## Locating a target Young's modulus among crystals that contain silicon

A Young's modulus of 100.82 GPa, to within 7.00 GPa, is the aim of a search among 10 crystals that contain silicon. Candidates are calculated one at a time with PET-OMAD-S in UPET. Values of the volume per atom, obtained in earlier calculations, are given for each candidate in the following table.

| candidate | structure | volume per atom (Å³) |
|---|---|---|
| ZnSiSb2 | P3m1 | 27.26 |
| Lu2Sc2Si3 | P-6m2 | 24.67 |
| Zr3TaSi2Ge2 | Fmmm | 17.54 |
| BeAg2SiS4 | C2 | 18.77 |
| ZrSi5Ge5C | Cm | 20.07 |
| PdSi | P2_13 | 13.91 |
| PdPt3Si2Ge2 | Pm | 15.45 |
| Si2SnC3 | Cmc2_1 | 11.92 |
| NbRhSi | half-Heusler | 16.62 |
| Si3Ge3Sn2 | Pm | 24.38 |

Earlier results for crystals that contain silicon indicate that a larger volume per atom mostly comes with a lower Young's modulus, and the candidates are chosen with this in mind.

As the first candidate, Si3Ge3Sn2 is calculated, and its Young's modulus comes out as 81.38 GPa. Too low a value is obtained, so the search moves to a smaller volume per atom. For BeAg2SiS4, with 18.77 Å³, the result is 42.82 GPa. Against the rule of thumb, the result for BeAg2SiS4 lies further from the target, so other factors besides the volume per atom must play a role. The search continues. As the value is too low, PdPt3Si2Ge2 is calculated next, its volume per atom being smaller at 15.45 Å³. The result is 159.12 GPa. From a linear estimate through the last two results, the target corresponds to a volume per atom of about 17.11 Å³. The closest remaining candidate is Zr3TaSi2Ge2, with 17.54 Å³, which yields 107.55 GPa. The target is met by this crystal, so no further candidates are examined.